# Screening sheets that contain chlorine by ionisation energy

Among 12 sheets that contain chlorine, which one reaches an ionisation energy of 8.61 eV, within 0.06 eV? We calculate the ionisation energy with r2SCAN in VASP, candidate by candidate. The atomic positions and cells had already been relaxed with PBE.

The following table lists the band gap of the candidates. All values come from earlier calculations.

```
candidate   band gap (eV)
MgCdCl4              4.85
LiGaCl4              3.87
CaCdCl4              4.71
LiScCl4              3.58
PbCl2                3.50
LiAlCl4              5.37
LiInCl4              4.04
ScCl3                4.41
CdSnCl4              3.38
CrCl3                2.65
Zn2CdHgCl8           3.12
CoCl2                1.55
```

The trend holds within sheets that contain chlorine. Earlier results link a larger band gap to a higher ionisation energy in most cases. So the band gap guides the choice. Starting with LiScCl4, we obtain 8.27 eV. The result is too low. ScCl3 has a larger band gap, namely 4.41 eV. It comes out at 8.59 eV. This is the crystal we were looking for. Its result matches the target, 8.61 eV.